Screening crystals of space group R-3c that contain oxygen by elastic constant C44

Among 12 crystals of space group R-3c that contain oxygen, we look for one with an elastic constant C44 of 91.90 GPa, to within 3.00 GPa. Candidates are calculated one after another with MACE-MPA-0 in MACE 0.3.16.

Earlier calculations give the formation energy for each candidate, as listed below.

| candidate | formation energy (eV/atom) |
|---|---|
| Sr3CaPtO6 | -2.4610 |
| Sc2O3 | -3.6677 |
| LiAsO3 | -1.4564 |
| HfZnO3 | -2.8006 |
| ScGaO3 | -2.7362 |
| Al2O3 | -3.1694 |
| TlBO3 | -1.7052 |
| TaCuO3 | -2.1439 |
| ScBO3 | -3.1795 |
| NbCuO3 | -1.9457 |
| ZnSiO3 | -2.0535 |
| ScInO3 | -2.5705 |

Within crystals of space group R-3c that contain oxygen, earlier results show that candidates with a higher formation energy mostly have a lower elastic constant C44. The next candidate is chosen accordingly.

We start with LiAsO3. The result is 12.33 GPa. The last result is too low, so the next candidate has a lower formation energy: Al2O3, with -3.1694 eV/atom. It gives 131.81 GPa. The linear estimate from the last two results is a formation energy of about -2.5972 eV/atom. The closest remaining candidate is ScInO3, at -2.5705 eV/atom, which gives 59.89 GPa. Fitting a straight line to the last two results gives a formation energy of roughly -2.8371 eV/atom. Of those left, HfZnO3 (-2.8006 eV/atom) is nearest, and its value is 92.18 GPa. The result is within the tolerance, so this is the crystal that was looked for.